### Candidates among films that contain oxygen with a prescribed ionisation energy

A crystal with an ionisation energy of 6.942 eV, to within 0.100 eV, is to be found among 11 films that contain oxygen. Each candidate is calculated in turn with HSEsol in VASP. Prior to these calculations, all structures were relaxed with r2SCAN. Listed below, for each candidate, is the band gap as obtained in earlier calculations.

| candidate | crystal structure | film | band gap (eV) |
|---|---|---|---|
| CaTiO3(001) | Pnma | 5.3 Å | 4.5 |
| Sc2HfGeO7(010) | Cm | 8.8 Å | 5.6 |
| MgV2O6(010) | C2/m | 3.5 Å | 4.1 |
| Li2TiO3(010) | C2/c | 8.6 Å | 3.7 |
| HfTiO4(100) | I-4m2 | 3.9 Å | 5.3 |
| MgZn2CdO4(010) | Amm2 | 8.0 Å | 0.6 |
| LiGaPb2O6(10-10) | P-31m | 4.7 Å | 1.4 |
| Y2O3(0001) | P-3m1 | 11.6 Å | 5.6 |
| LaZnSbO(100) | P4/nmm | 8.4 Å | 1.2 |
| Ta2O5(110) | C2/c | 9.1 Å | 4.4 |
| ScInO3(0001) | R-3 | 19.1 Å | 4.5 |

A trend known from earlier results for films that contain oxygen was used: a larger band gap mostly goes with a higher ionisation energy.

Y2O3(0001) is calculated first. An ionisation energy of 7.447 eV is obtained.

The last value lies above the target. Moving to a smaller band gap, CaTiO3(001) (4.5 eV) is calculated, and 7.048 eV is obtained.

A straight line through the last two results puts the target at a band gap of about 4.2 eV. Of the remaining candidates, MgV2O6(010) comes closest (4.1 eV), and it gives 8.634 eV.

The result for MgV2O6(010) has moved away from the target, against the rule of thumb, so the band gap is not all that counts. The search is continued. With the result too high, LiGaPb2O6(10-10) is taken next, as its band gap of 1.4 eV is smaller. It gives 7.010 eV.

The target of 6.942 eV is matched within the tolerance by this crystal, and the search was closed after four runs.